Which of the crystals of space group Amm2 has the wanted maximum zone-centre phonon frequency without LO shift

Among 10 crystals of space group Amm2, which one has a maximum zone-centre phonon frequency without LO shift of 179.89 cm⁻¹ to within 20.00 cm⁻¹? We calculate the maximum zone-centre phonon frequency without LO shift with r2SCAN in the unnamed code, taking one candidate at a time. The mean atomic mass of each candidate is already known and is listed in the table below.

| candidate | mean atomic mass (u) |
|---|---|
| AlInBi2 | 139.9 |
| Ga4Sb3As | 89.9 |
| Ga4As3P | 66.8 |
| Al3InN4 | 31.5 |
| GePN3 | 29.1 |
| BaSrZr2O6 | 50.3 |
| Al4SbAs3 | 56.8 |
| Sr2ZrTiO6 | 41.0 |
| KNbO3 | 36.0 |
| Na5LiS6 | 26.2 |

Among crystals of space group Amm2, a higher mean atomic mass mostly goes with a lower maximum zone-centre phonon frequency without LO shift, as earlier results show. This tells us which candidates to try first.

Starting with BaSrZr2O6, we obtain a maximum zone-centre phonon frequency without LO shift of 759.33 cm⁻¹.

To bring the value down, the next candidate is Ga4Sb3As, with a higher mean atomic mass, namely 89.9 u. Its result is 233.33 cm⁻¹.

This is too high, so the next candidate should have a higher mean atomic mass. We take AlInBi2, with a mean atomic mass of 139.9 u, and obtain 169.01 cm⁻¹.

This value lies within the tolerance of the target, so this crystal is the one we were looking for.